The aim is to find the pressure that brings the lattice parameter c of SrZn2Ge2 (I4/mmm) to 10.4662 Å, within 0.0040 Å. This is done by a sequence of calculations with r2SCAN in VASP 6.6.1. The settings open to calculation are restricted to 0, 0.5, 1 and 1.5 GPa.

The search is begun at 1 GPa, where 10.4934 Å is obtained. Because the current result is too high and pressure usually shortens the lattice parameters, the search proceeds to 1.5 GPa. The value found there is 10.4676 Å. This value lies within the tolerance of the target, so the search is concluded after two runs.